## Searching films that contain gallium for a wanted electron affinity

Target: an electron affinity of 4.834 eV, within 0.060 eV, among 10 films that contain gallium. Each candidate is calculated separately with PBE in CP2K. For each candidate, the band gap from earlier calculations is as follows.

| candidate | crystal structure | film | band gap (eV) |
|---|---|---|---|
| Al3GaIn2N6(10-10) | P31m | 4.9 Å | 0.73 |
| Al4GaAs4P(11-20) | R3m | 6.0 Å | 0.38 |
| GaAs(110) | zinc blende | 18.3 Å | 0.60 |
| InGaZnO4(11-20) | R3m | 8.4 Å | 1.30 |
| ScGaO3(100) | C2/m | 6.3 Å | 3.53 |
| GaP(11-20) | R-3m | 7.8 Å | 1.02 |
| Ga5In3Sb2N10(11-20) | – | 8 Å, Sb at the surface | 1.36 |
| GaAuAsP(11-20) | R3m | 5.8 Å | 0.28 |
| Al2GaBiO6(0001) | – | 9 Å, Bi at the surface | 3.67 |
| Ga5SbAs2P2(11-20) | R3m | 8.1 Å | 1.01 |

Past results on films that contain gallium point one way. A larger band gap usually comes with a smaller electron affinity, and that helps decide what to try.

First candidate: GaAs(110). Its electron affinity comes out at 4.245 eV. The result is below the target, so the next candidate should have a smaller band gap. GaAuAsP(11-20) has 0.28 eV and comes out at 4.780 eV. That matches the target of 4.834 eV, and the search is done after two runs.